# Screening crystals that contain nitrogen for a specified density

The question is which of 10 crystals that contain nitrogen reaches a density of 10.92 g/cm³ to within 0.20 g/cm³. Candidates are calculated one after another with PBE in VASP. Below is the known mean atomic mass of every candidate.

```
candidate,structure,mean atomic mass (u)
GaAlN2,Pca2_1,31.18
InBN2,I-42d,38.41
AlIn3AsN3,Pm,61.05
AlInAs2N4,P-4m2,43.46
TiTaN2,P-6,64.21
HfSi2PbN4O2,P1,52.99
Hf2Ti2TaN5,R3m,70.37
ZnGeN2,Pna2_1,41.51
Sc7AlN8,P2/m,28.36
VCdN2,R-3m,47.84
```

Earlier results for crystals that contain nitrogen show that those with a higher mean atomic mass mostly have a higher density. This guides the choice of candidates. First to be calculated is AlInAs2N4, with 5.17 g/cm³. The result falls short of the target. The next candidate therefore has a higher mean atomic mass: TiTaN2 (64.21 u), which gives 9.67 g/cm³. The last two results, taken on a straight line, point to a mean atomic mass of about 69.97 u. The next candidate is therefore Hf2Ti2TaN5 (70.37 u), giving 10.94 g/cm³. The result matches the target of 10.92 g/cm³, so this crystal is the one looked for, found after three runs.